## A crystal with a chosen mean nearest-neighbour distance among crystals that contain tantalum

We search 10 crystals that contain tantalum for one with a mean nearest-neighbour distance of 2.592 Å within 0.020 Å, calculating the mean nearest-neighbour distance with r2SCAN+rVV10 in the unnamed code for one candidate at a time. The table collects the mean atomic mass of the candidates, which we know before starting.

| candidate | structure | mean atomic mass (u) |
|---|---|---|
| Ta2Al3Pt | P6_3/mmc | 106.3 |
| Y2TaNbO8 | P1 | 48.3 |
| TaCo2Rh | P4/mmm | 100.4 |
| Ta2WTe2Se2S2 | P3m1 | 113.7 |
| TaSi5C6 | P3m1 | 32.8 |
| TaCrC2 | P4/mmm | 64.2 |
| TaP | I4_1md | 106.0 |
| TaCu3S4 | P-43m | 62.5 |
| TaRe | Cmmm | 183.6 |
| KTaO3 | Cmcm | 53.6 |

We rely on earlier results for crystals that contain tantalum, in which a higher mean atomic mass mostly accompanies a larger mean nearest-neighbour distance, to select among the candidates.

1. A first calculation for TaCrC2 gives 2.161 Å.
2. The value falls short of the target, and we choose Ta2WTe2Se2S2, whose mean atomic mass is higher at 113.7 u. It gives 2.591 Å.

With this result, the search finds the crystal that matches the target of 2.592 Å.